I sought, among 10 crystals that contain germanium, a crystal with a band gap of 0.626 eV within 0.060 eV. The band gap was computed with HSE06 in PySCF 2.15.1, one candidate at a time. I did not relax the structures with the method used for the properties but beforehand, with rev-vdW-DF2. The table below gives the mean atomic mass of every candidate, which was known before the search began.

```
candidate          mean atomic mass (u)
GeSe (P6_3mc)                      75.8
Ge2SeS (Amm2)                      64.1
Ge2SeS (Pmn2_1)                    64.1
GeSnO2 (Cmc2_1)                    55.8
GeSnSeS (Pmc2_1)                   75.6
GeSe (Pnma)                        75.8
Ge4SeS3 (Pm)                       58.2
Ge3SnTeSeS2 (Pm)                   75.9
Ge2SnTeSe2 (P3m1)                  91.6
Ge3SnSe4 (Pm-3m)                   81.6
```

My choice is guided by earlier results for crystals that contain germanium, in which those with a higher mean atomic mass mostly show a smaller band gap. The search starts with Ge2SeS (Pmn2_1). Its band gap is 1.350 eV. Too high. The next choice is therefore Ge3SnTeSeS2, with a higher mean atomic mass of 75.9 u. Its result is 0.666 eV. The search is over: this is the crystal that meets the target of 0.626 eV.